A target band gap among crystals that contain lutetium

We are looking for a crystal among 10 crystals that contain lutetium whose band gap is 4.06 eV to within 0.20 eV. The band gap is calculated for one candidate after another, using PBEsol in GPAW 26.7.0. Before these calculations, the structures had been relaxed with another method, LDA. Here are the candidates with their mean atomic mass, which is known in advance.

| candidate | structure | mean atomic mass (u) |
|---|---|---|
| LuScO3 | P3m1 | 53.6 |
| LuAl2GaO6 | R3 | 39.5 |
| Lu2ScGaSe6 | P-6m2 | 93.8 |
| LaLu3B | Pm-3m | 134.9 |
| CsLuCuO3 | Imm2 | 69.9 |
| LaLu2YO6 | P-3m1 | 67.4 |
| Lu2ScGaS6 | P-6m2 | 65.7 |
| Lu2ScGaO6 | P-6m2 | 56.1 |
| LuNbO4 | P-4m2 | 55.3 |
| LuAlO3 | R32 | 50.0 |

Our choice was guided by earlier results for crystals that contain lutetium, which show that those with a higher mean atomic mass mostly have a smaller band gap.

The calculation for Lu2ScGaS6, the first candidate, gives 0.68 eV. That is too low. The next candidate should have a lower mean atomic mass, so we choose LuAl2GaO6, with 39.5 u, and obtain 4.38 eV. If the result changes linearly with the mean atomic mass through the last two points, the target lies at about 41.8 u. We therefore take LuAlO3, whose mean atomic mass of 50.0 u is the closest left, and get 4.18 eV. So this is the crystal that was sought, and the search ends at this point.